**Matching a target maximum atomic spin moment within crystals of two elements**

Which of 9 crystals of two elements has a maximum atomic spin moment of 2.697 μB, within 0.100 μB? Runs with LDA (VWN) in FLEUR MaX-R8.1 test one candidate at a time. The crystal structures were relaxed beforehand with PBE, a different method. The candidates and their density of states near the Fermi level, as known from earlier calculations, are as follows.

```
candidate            DOS within 0.2 eV of the Fermi level (states/eV per atom)
MnSi (P2_13)                                                               0.8
NiPd (R-3m)                                                                1.7
TaCo2 (cubic Laves)                                                        1.6
VPt3 (Cu3Au type)                                                          1.1
AlCo (R-3m)                                                                0.9
Fe5Pt (Cmmm)                                                               0.7
TiCo2 (cubic Laves)                                                        1.5
FeCo (CsCl type)                                                           0.8
MnCu5 (P2/m)                                                               0.5
```

Guide for the search: in earlier results for crystals of two elements, the maximum atomic spin moment is mostly smaller where the density of states near the Fermi level is higher.

Start with AlCo. The run gives 1.314 μB.

Too low. So the next candidate has a lower density of states near the Fermi level. This is MnCu5, at 0.5 states/eV per atom. Result: 3.233 μB.

A straight line through the last two results puts the target at a density of states near the Fermi level of about 0.6 states/eV per atom. Closest among those left is Fe5Pt (0.7 states/eV per atom), which gives 2.762 μB.

The candidate Fe5Pt gives 2.762 μB, which meets the target of 2.697 μB. The search used three runs.